**MgZnO2 (Cm): determination of the pressure that yields a specified mean nearest-neighbour distance**

For MgZnO2 (Cm), the pressure was sought at which the mean nearest-neighbour distance equals 1.958 Å to within 0.001 Å, using VASP with PBEsol. Only the settings 0, 2, 4 and 6 GPa can be used for the runs.

An initial calculation at 0 GPa resulted in 1.968 Å. As the result is too high and pressure usually brings the atoms closer together, the search was moved accordingly. With 4 GPa, 1.949 Å was obtained. A linear estimate from the last two results places the target near 2.1 GPa. The closest available setting is 2 GPa, which gave 1.958 Å. This is within the tolerance of the target, and the search was ended after three runs.